### Which of the crystals that contain arsenic has the minimum direct gap we are after?

The search is for one of 13 crystals that contain arsenic with a minimum direct gap of 0.43 eV, give or take 0.04 eV. Each candidate is calculated in turn with PBE in CP2K. The structures themselves were not relaxed in these calculations. That step had been done earlier with PBEsol.

What we already know is the mean atomic mass of each crystal:

\begin{tabular}{lrr}
\hline
candidate & structure & mean atomic mass (u) \\
\hline
In3AsP2 & P3m1 & 80.2 \\
Al2Ga2As3P & Cm & 56.1 \\
Ga7As3P4 & Cm & 59.8 \\
AlGa2AsP2 & Imm2 & 50.5 \\
Al3Ga2As3P2 & R3m & 50.7 \\
AlGa5As3P3 & Pmm2 & 57.8 \\
FeAs4 & C2/c & 71.1 \\
Ga2InAs2P & Imm2 & 72.5 \\
Ga2In3AsP4 & Imm2 & 68.3 \\
SrCd2As2 & P-3m1 & 92.5 \\
AlGa5As2P4 & Cm & 54.1 \\
Al2Ga3InAs4P2 & P1 & 61.6 \\
Al4InAs3P2 & R3m & 50.9 \\
\hline
\end{tabular}

Among crystals that contain arsenic, a higher mean atomic mass has mostly gone together with a smaller minimum direct gap in earlier results. That helps decide which candidate to try. Our first calculation, for SrCd2As2, gives 0.24 eV. The result is below the target, so we turn to a crystal with a lower mean atomic mass, namely Ga2InAs2P (72.5 u), which gives 0.32 eV. That falls short of the target, which points to a lower mean atomic mass. The choice is Ga2In3AsP4, with a mean atomic mass of 68.3 u, and it comes out at 0.56 eV. The last two results, joined by a straight line, reach the target at a mean atomic mass of about 70.6 u. Among the remaining crystals, FeAs4 is nearest with 71.1 u, giving 0.34 eV. The trail ends here without a match. The pattern in the data points to a mean atomic mass somewhere between 68.3 u and 71.1 u, but no candidate that is still untested lies in that range. Of the crystals we did try, FeAs4 came nearest, with 0.34 eV.